# Search among crystals of space group Cm that contain phosphorus for a target effective hole mass

The task is to find which of 9 crystals of space group Cm that contain phosphorus has an effective hole mass of 0.242 mₑ, to within 0.010 mₑ. The effective hole mass is calculated for one candidate at a time with LDA in CP2K. The crystal structures were relaxed beforehand with PBE.

Earlier calculations give the following values of band gap for the candidates.

| candidate | band gap (eV) |
|---|---|
| Cs4Sb3As2P | 0.3 |
| Al12SbAs8P3 | 1.4 |
| B6PN5 | 1.3 |
| Al2Ga4As3P3 | 0.9 |
| Cs4Sb3P3 | 0.4 |
| Al4As3P | 1.5 |
| Al4GaAsP4 | 1.4 |
| Al12Sb3As8P | 1.3 |
| Cs4Sb3AsP2 | 0.3 |

Among crystals of space group Cm that contain phosphorus, a larger band gap has generally gone with a smaller effective hole mass in earlier results, and the search is steered accordingly.

First candidate: Cs4Sb3P3, giving an effective hole mass of 0.488 mₑ. Since the value is too high, the search moves to a larger band gap and takes Al4As3P (1.5 eV), which yields 0.244 mₑ. This crystal fits the target, and the search stops here.